CaGeH2O4 (I-42d): finding the pressure that gives a target lattice parameter c

At which pressure does the lattice parameter c of CaGeH2O4 (I-42d) come to 6.30 Å, within 0.01 Å? We answered this with PBEsol calculations in GPAW. Only 0, 3, 6 and 9 GPa are available as settings for the runs.

The run at 0 GPa gives 6.50 Å. The current result is too high. Because pressure usually shortens the lattice parameters, the search moved to 6 GPa, which gave 6.35 Å. A straight line through the last two runs points to about 8.0 GPa. The run at 9 GPa, the nearest setting, gives 6.28 Å. 6 GPa and 9 GPa are adjacent settings, and the target of 6.30 Å falls between their results. Neither result lies within the tolerance. The search therefore ends without a match. The nearest result is 6.28 Å, from 9 GPa. By linear interpolation, the target would be reached near 8.1 GPa.

The following table gives every run, in the order in which it was carried out.

```
pressure (GPa)  c (Å)
0                6.50
6                6.35
9                6.28
```